Which of 10 crystals of space group I-42d has a longitudinal speed of sound of 2.74 km/s, within 0.07 km/s? The longitudinal speed of sound is calculated with r2SCAN in GPAW, one candidate at a time. We start from earlier calculations of the volume per atom. The table gives it for every candidate.

```
candidate  volume per atom (Å³)
ZnSnAs2                  25.168
TlAgS2                   25.707
ZnSiAs2                  21.452
CdGeAs2                  25.206
GaInAs2                  25.468
SnS2                     28.607
MgGeAs2                  24.677
ZnGeAs2                  22.474
Ga2GeS                   22.191
AgInTe2                  33.870
```

Among crystals of space group I-42d, those with a larger volume per atom mostly have a lower longitudinal speed of sound. We use this trend to choose the next candidate. The search begins with TlAgS2. The result is 3.42 km/s. Too high. Next comes SnS2, whose volume per atom is larger at 28.607 Å³. Its result is 2.71 km/s. The result matches the target within the tolerance. The search ends with this crystal after two runs.